Which of 12 crystals of space group Pm has a mean nearest-neighbour distance of 2.352 Å, within 0.030 Å? We answer this one candidate at a time. Each calculation uses PBEsol in VASP.

The mean atomic mass is known for all candidates. The table gives it.

| candidate | mean atomic mass (u) |
|---|---|
| NiPt3Si3Ge | 100.1 |
| TaBiSe2O2 | 96.6 |
| Cd2SeSO6 | 43.2 |
| ZrTi3Si3Ge | 49.0 |
| La3In4BiO12 | 63.8 |
| ScGa2BN4 | 31.4 |
| Al6AsP5 | 32.6 |
| Co4Si3Ge | 49.1 |
| Hf2TiWO8 | 59.7 |
| Nb3Ir4WSi4 | 112.0 |
| Ti3CrCN3 | 31.2 |
| CrSnO5 | 35.8 |

We limit the rule to crystals of space group Pm. For these, earlier results show that a higher mean atomic mass mostly means a larger mean nearest-neighbour distance. The next candidate is chosen accordingly.

First candidate: Ti3CrCN3, with a mean nearest-neighbour distance of 2.057 Å.

Too low. The next candidate needs a higher mean atomic mass. We take La3In4BiO12, at 63.8 u. The result is 2.199 Å.

The last two results define a straight line. It reaches the target at a mean atomic mass of roughly 98.9 u. The nearest candidate left is NiPt3Si3Ge, at 100.1 u, which gives 2.378 Å.

The result meets 2.352 Å. So this crystal is the answer.